Out of 11 crystals of four elements, the aim was to find one with a Fermi velocity of 4.78 ×10⁵ m/s, allowing 0.30 ×10⁵ m/s. Candidates were calculated one after another with PBE+D3(BJ) in CP2K 2026.2. Each candidate's mean nearest-neighbour distance had been calculated earlier. The values were as follows.

| candidate | structure | mean nearest-neighbour distance (Å) |
|---|---|---|
| CuPbPF | P4/mmm | 2.293 |
| MgSiAsP | R3m | 2.353 |
| GaSbAsN | Pmm2 | 2.239 |
| GaInSbN | Pmm2 | 2.228 |
| GeSnCS | R3m | 2.225 |
| ZnPbAsI | Pmm2 | 2.604 |
| AlGaSbN | Pmm2 | 2.136 |
| CuGePF | P4/mmm | 2.225 |
| GaInAsN | Pmm2 | 2.196 |
| GeSnSeC | R3m | 2.252 |
| GeSnPbC | R3m | 2.366 |

The choice was guided by earlier results for crystals of four elements: among them, a larger mean nearest-neighbour distance mostly came with a lower Fermi velocity.

1. For the first candidate, GaInAsN, the calculation gave 5.10 ×10⁵ m/s.
2. The last value exceeded the target, so GeSnCS, with its larger mean nearest-neighbour distance of 2.225 Å, was calculated next, giving 6.91 ×10⁵ m/s.
3. The result for GeSnCS moved away from the target, against the rule of thumb, so mean nearest-neighbour distance was not all that counted. The search went on. Being too high, the result led to the choice of GeSnPbC, a crystal with a larger mean nearest-neighbour distance of 2.366 Å, which yielded 4.73 ×10⁵ m/s.

This crystal met the target within the tolerance, and the search ended after three runs.